Among 9 point defects in crystals that contain lanthanum, I look for one with a defect formation energy of 5.137 eV, within 0.200 eV, calculating one candidate at a time with PBE in VASP.

From earlier calculations, the candidates have the following values of maximum shift of a host atom.

| candidate | crystal structure | defect | max. shift of a host atom (Å) |
|---|---|---|---|
| La2Au3Sb | Pmm2 | Sb vacancy, +1% biaxial strain in the (001) plane, cell of 23 atoms | 0.29 |
| LaPd2As2 | I4/mmm | La interstitial, cell of 26 atoms | 2.19 |
| LaYO3 | Cm | La vacancy, +4.5% biaxial strain in the (10-10) plane, cell of 29 atoms | 0.70 |
| La2CuAgSb4 | P-4m2 | Cu vacancy, cell of 31 atoms | 0.04 |
| KLaTi2O6 | Amm2 | O vacancy (site 1 of 4), cell of 29 atoms | 0.43 |
| LaPd5 | P6/mmm | La vacancy, cell of 35 atoms | 0.13 |
| La2FeRuSi2 | P-4m2 | Fe-on-La antisite, cell of 24 atoms | 0.14 |
| LaAlGe | I4_1md | Al-on-Ge antisite, cell of 30 atoms | 0.03 |
| LaSe | rock salt | La interstitial, cell of 33 atoms | 0.37 |

I let earlier results for point defects in crystals that contain lanthanum guide the choice. In those, the defect formation energy is mostly higher where the maximum shift of a host atom is larger.

I start with the Cu vacancy in La2CuAgSb4, which gives 0.554 eV. The result falls short, so a crystal with a larger maximum shift of a host atom comes next. For the O vacancy in KLaTi2O6 (0.43 Å) I get 5.059 eV. This lies within the tolerance, so the search ends with this crystal after two runs.